We searched for the share of Se replaced by S that brought the density of Cd4TeSe3 (Cm) to 5.611 g/cm³, to within 0.030 g/cm³, using Stillinger-Weber calculations in LAMMPS. Only a fixed set of settings was available for the simulations: 0, 33.3, 66.7 and 100 %.

Starting at 100 %, the calculation returned 5.191 g/cm³.

The first run had used the setting at one end of the range, and its value came out too low. That left only settings on one side, so the next run used 33.3 %, which gave 5.605 g/cm³.

This result fell within the tolerance, so no further runs were needed. In all, the search took two runs.